**Locating the biaxial strain in the (11-20) plane that yields a desired density for HfTaV4 (R-3m)**

At which biaxial strain in the (11-20) plane does the density of HfTaV4 (R-3m) reach 10.21 g/cm³, within 0.03 g/cm³? We answer this with PET-MAD-S 1.6 calculations in UPET. Only the settings -4.5, -3, -1.5 and 0 % are admissible for the calculations.

At -1.5 %, the initial calculation yields 10.12 g/cm³.

The value obtained so far is too low. It is known that stretching a crystal usually lowers its density, so the search moves to -3 % and obtains 10.27 g/cm³. Neither -3 % nor -1.5 %, which are neighbours in the set of available settings, reaches the target of 10.21 g/cm³ within the tolerance, although their results lie on opposite sides of it. -3 % gives the closest value, 10.27 g/cm³. A linear estimate places the target at roughly -2.4 %.